Which of the crystals that contain tin has the mean nearest-neighbour distance we need

Which of these 8 crystals that contain tin has a mean nearest-neighbour distance of 2.3426 Å, to within 0.0200 Å? We work through them one at a time with CHGNet 0.3.0 in the chgnet package.

The table below lists the mean atomic mass of each candidate, which is already known.

| candidate | structure | mean atomic mass (u) |
|---|---|---|
| SnC | zinc blende | 65.4 |
| TiSnO4 | Pmn2_1 | 38.4 |
| NiCu3Ag2Sn2 | Amm2 | 87.8 |
| TiPtSn | half-Heusler | 120.6 |
| Si3Sn | R3m | 50.7 |
| Zn2GeSnP4 | I-4 | 55.7 |
| InAg6Sn | Pmm2 | 110.1 |
| Ba2TiSnO6 | P4/mmm | 53.7 |

For crystals that contain tin, earlier results show a mean nearest-neighbour distance that is mostly larger where the mean atomic mass is higher. We let this guide which candidate to try.

The first candidate is TiSnO4. Its mean nearest-neighbour distance comes out as 1.9974 Å. Too low. The next candidate is SnC, with a higher mean atomic mass of 65.4 u, and it gives 2.2030 Å. A straight line through the last two results puts the target at a mean atomic mass of about 83.7 u. Of the candidates left, NiCu3Ag2Sn2 comes nearest (87.8 u), and it gives 2.6812 Å. Closing this search with no result. The mean atomic mass we need lies between 65.4 u and 87.8 u, judging from the results and from the rule we used to choose candidates. There is no candidate left untried in that range. Our best result was 2.2030 Å, obtained for SnC.